The question here: at what share of O replaced by S does the volume per atom of AlCuO2 (R-3m) reach 9.768 Å³, within 0.400 Å³? We answer it with PBEsol calculations in the unnamed code. Only the settings 0, 25, 50, 75 and 100 % can actually be computed here.

At 25 %, the first result is 11.118 Å³. The value is too high, and one run alone does not show the direction, so we add a run at 75 %. Result: 14.911 Å³. A straight line through the last two runs reaches the target at about 7 %. The nearest available setting is 0 %, and it gives 9.905 Å³. That meets the target, so we stop after three runs.